For Al2O3 (C2/m), runs with PBEsol in GPAW 26.7.0 were used to locate the biaxial strain in the (001) plane that gives a density of 3.746 g/cm³ ± 0.010 g/cm³. The search is restricted to the computed settings, namely -4.5, -3, -1.5 and 0 %.

The run at 0 %, the first of the series, gives 3.554 g/cm³. As stretching a crystal usually lowers its density, and the value obtained so far was too low, the search continued with −3 %. The result was 3.698 g/cm³. On a straight line through the last two results, the target lies at approximately −4.0 %. At −4.5 %, the closest available setting, the value is 3.753 g/cm³. The result is close enough to 3.746 g/cm³, so no further runs are needed. The search took three runs.

The table below summarises the runs described above, listed in the sequence in which they were made.

| strain (%) | density (g/cm³) |
|---|---|
| 0 | 3.554 |
| −3 | 3.698 |
| −4.5 | 3.753 |